# Screening crystals that contain magnesium by formation energy

Looking among 16 crystals that contain magnesium for a formation energy of -0.857 eV/atom within 0.090 eV/atom. Formation energy is calculated for one candidate at a time, with r2SCAN+rVV10 in VASP. Candidates and their known mean atomic mass:

| candidate | mean atomic mass (u) |
|---|---|
| Mg2Ge2Te3Se3 (Cm) | 81.36 |
| MgSn3O4 (P4mm) | 55.55 |
| MgZn2CdSeS3 (Cm) | 55.33 |
| Na2Mg3Te4 (P-43m) | 69.92 |
| MgHfSb2 (R-3m) | 111.58 |
| MgZrGe2O5 (P3m1) | 37.86 |
| Mg2ZnGe3O6 (Pm) | 35.66 |
| MgPbSe2 (Cm) | 97.36 |
| Mg2Sc6O (Fm-3m) | 37.15 |
| NaMg2As2 (R-3m) | 44.29 |
| MgCdPb2O4 (I4mm) | 76.89 |
| Mg2SiGeO6 (R3) | 24.53 |
| MgSiAs2 (I-42d) | 50.56 |
| Li2MgSnS4 (Pc) | 35.64 |
| YMgNO (P4/mmm) | 35.80 |
| MgZrO3 (P4mm) | 32.71 |

Earlier results for crystals that contain magnesium show that those with a higher mean atomic mass mostly have a higher formation energy. This guides the choice.

Beginning with MgHfSb2, the result is -0.441 eV/atom. The result is too high, so MgPbSe2 follows, its mean atomic mass lower at 97.36 u. Result -0.855 eV/atom. This is the crystal sought, found after two runs.